The question is at which biaxial strain in the (001) plane the mean nearest-neighbour distance of SrHF (half-Heusler) reaches 2.4590 Å, within 0.0010 Å. Calculations with PET-OMAD-S+D3(BJ) in UPET 0.3.1 are used to answer it. Calculations are available only at -1.5, -0.75, 0, +0.75 and +1.5 %.

The initial run is made at +0.75 % and gives 2.4809 Å. So far the value is too high. The relevant fact is that stretching a crystal usually moves its atoms apart. Accordingly, 0 % is tried next. Its result is 2.4734 Å.

Fitting a straight line through the last two runs suggests about −1.44 %. At −1.5 %, the nearest available setting, the value is 2.4593 Å. This meets the target of 2.4590 Å within the tolerance. Three runs were needed in total.